# The biaxial strain in the (001) plane at which Ti3SiO8 (P2/m) reaches a target mean nearest-neighbour distance

At which biaxial strain in the (001) plane does the mean nearest-neighbour distance of Ti3SiO8 (P2/m) reach 1.8731 Å, within 0.0010 Å? PET-OMat-S calculations in UPET 0.3.1 answer this. Only -3.6, -2.4, -1.2 and 0 % are available as settings for the runs.

The first run, at 0 %, gives 1.8814 Å. We know that stretching a crystal usually moves its atoms apart. With the current value too high, this points to -1.2 %, which yields 1.8753 Å. The value approaches the target without reaching it, so we run at -3.6 %. The result is 1.8650 Å. The target lies between the results at -3.6 % and -1.2 %, so we run at -2.4 %, between them. It gives 1.8701 Å. The target 1.8731 Å lies between the results for -2.4 % and -1.2 %, which are neighbouring settings, but neither result falls within the tolerance. The closest is -1.2 %, with 1.8753 Å. A straight line between the two results reaches the target at about -1.7 %.